Among 8 crystals of three elements, we want one whose volume per atom comes to 21.989 Å³, within 0.500 Å³. The calculations use MN15 in VASP, one candidate at a time. Here is the mean atomic mass of each candidate, which is already known:

| candidate | structure | mean atomic mass (u) |
|---|---|---|
| In3As2P | I-4m2 | 87.5 |
| ZrSeO | P4/nmm | 62.1 |
| Ga3As2P | I-4m2 | 65.0 |
| AgBiSe2 | R3m | 118.7 |
| InAgSe2 | I-42d | 95.2 |
| ZrSO | P4/nmm | 46.4 |
| ZrTeO | P4/nmm | 78.3 |
| Al3As2P | I-4m2 | 43.6 |

For crystals of three elements, a higher mean atomic mass mostly goes with a larger volume per atom, as earlier results show. That helps us decide which candidate to try.

We begin with InAgSe2, and the result is 27.643 Å³. That is too high, so next we try a crystal with a lower mean atomic mass: Ga3As2P, whose mean atomic mass is 65.0 u. It gives 21.642 Å³. This crystal matches the target of 21.989 Å³, so we are done after two runs.